## Finding the strain along [11-20] under uniaxial stress at which MoS2 (P6_3/mmc) reaches a target basal-plane lattice thermal conductivity at 300 K

At which strain along [11-20] under uniaxial stress does the basal-plane lattice thermal conductivity at 300 K of MoS2 (P6_3/mmc) come to 101 W/(m K), within 1 W/(m K)? This is determined with r2SCAN+D3(BJ) in VASP. Calculations are available only at -1, 0, +1 and +2 %.

A first run at 0 % gives 98 W/(m K). Too low, but with one run the direction is unknown. A second run at +2 % gives 93 W/(m K). A straight line through the last two runs reaches the target at about -1.2 %. The nearest available setting, -1 %, gives 101 W/(m K). This is within tolerance of the target, and the search ends.